# Finding the thickness of a film with (11-20) faces at which NaInSe2 (R-3m) reaches a given mean nearest-neighbour distance

Using PBEsol in VASP, we search for the thickness of a film with (11-20) faces at which the mean nearest-neighbour distance of NaInSe2 (R-3m) lies within 0.0020 Å of 2.7022 Å. The setting cannot be varied freely here, because results can be obtained at 4, 6, 7.9 and 9.9 Å and at no other values.

We begin at 6 Å and obtain 2.6861 Å. The result falls short of the target. To learn which way to go, we add a run at 7.9 Å, which yields 2.6868 Å. We are closer but not yet there, so we continue in the same direction to 9.9 Å, where we find 2.7029 Å. This falls within the tolerance, and with it the search ends after three runs in all.

The runs discussed so far are gathered here, listed in the order in which they were performed.

```
thickness (Å)	mean nearest-neighbour distance (Å)
6	2.6861
7.9	2.6868
9.9	2.7029
```